A target density sought within crystals of four elements

Which of 12 crystals of four elements has a density of 3.2 g/cm³, to within 0.2 g/cm³? Candidates are calculated one after another with PBEsol in Quantum ESPRESSO 7.5. For all candidates, the mean atomic mass is available in advance, as shown below.

```
candidate,structure,mean atomic mass (u)
LiFeNO4,Pnma,20.1
InTlAg2I4,I422,130.3
AlB3P2N2,R3m,18.7
SrRu2PbO6,Amm2,59.3
TiAlNiRu,P4mm,58.7
Al2GaAs2P,Imm2,50.8
Ga8GeSnO16,P-1,38.7
InAgSeS,R3m,83.4
Cd2BiSbO6,R3,65.2
La6ZnGeC2,P4/mmm,99.5
Cs2NaSbCl6,P4/mmm,62.3
AlGaSbP,P3m1,62.4
```

Among crystals of four elements, earlier results indicate that a higher mean atomic mass mostly goes with a higher density. The choice of candidates follows this trend. The first candidate is Al2GaAs2P, whose density comes out as 3.8 g/cm³. Too high, so Ga8GeSnO16 is tried next, with a lower mean atomic mass of 38.7 u. Its result is 5.7 g/cm³. The result for Ga8GeSnO16 runs against the expected trend, moving away from the target. The mean atomic mass therefore offers only partial guidance, and the search continues. With the value too high, AlB3P2N2 is chosen next for its lower mean atomic mass of 18.7 u. The calculation returns 3.1 g/cm³. This lies within the tolerance around the target of 3.2 g/cm³, so this crystal is the one sought. The search required three runs.